At which pressure does the band gap of MgCdSn2O4 (Pm) reach 0.299 eV, within 0.006 eV? LDA calculations in GPAW answer this. The calculations start from structures already relaxed with PBE+D3(BJ). Only 0, 4, 8 and 12 GPa are available as settings for the runs.

We start at 0 GPa and obtain 0.514 eV. The run at the extreme setting returns a value above the target. This leaves settings on one side only, and the next candidate there is 8 GPa. It yields 0.296 eV. With this run the target 0.299 eV is met within the tolerance. The search is complete after two runs. If we interpolate between the runs, the value reaches exactly 0.299 eV at about 7.89 GPa.